**Finding a crystal with a set electron affinity among films that contain oxygen**

We search 14 films that contain oxygen for an electron affinity of 5.46 eV within 0.20 eV, calculating each candidate separately with TASK in VASP. The crystal structures come from an earlier relaxation with HSE06. Earlier calculations give the band gap of each candidate, listed below.

```
candidate      crystal structure    film  band gap (eV)
GaSiO3(11-20)              P-31m   9.4 Å            5.0
MgGeO3(10-11)                R-3   4.1 Å            4.8
TiO2(101)               I4_1/amd  14.0 Å            3.3
TaNO(100)                 P2_1/c  14.7 Å            2.5
SnO2(101)                 rutile   8.0 Å            1.9
ZrGeO4(101)               I4_1/a   4.4 Å            4.7
Ba3ZnN2O(110)             P4/mmm  14.4 Å            1.3
ZnMoO4(001)                 P2/c   9.7 Å            4.0
Sr3Al2O6(101)             I4/mmm   3.7 Å            4.4
NbAlO4(010)             P2_12_12   7.4 Å            3.4
In2O3(11-20)                R-3c  11.0 Å            1.9
ScTaO4(110)                 P2/c   3.7 Å            4.9
MgNiO3(0001)                 R-3  13.5 Å            1.2
ScVO4(001)                I4_1/a  13.2 Å            3.2
```

In earlier results, films that contain oxygen whose band gap is larger mostly show an electron affinity that is smaller. The choice of candidates relies on this.

We start with GaSiO3(11-20), whose electron affinity comes out as 2.73 eV. Too low, so we choose ScVO4(001), whose band gap is smaller at 3.2 eV. Its result is 4.93 eV. The last two results, joined by a straight line, point to a band gap of about 2.8 eV. Of the candidates left, TaNO(100) lies closest with 2.5 eV. It gives 4.41 eV. Contrary to the rule of thumb, TaNO(100) moves the result away from the target, so the band gap does not tell the whole story. Since the value is too low, we move to a smaller band gap and calculate SnO2(101) (1.9 eV), which yields 5.39 eV. The result falls within the tolerance of the target, so this crystal is the one sought, found after four runs.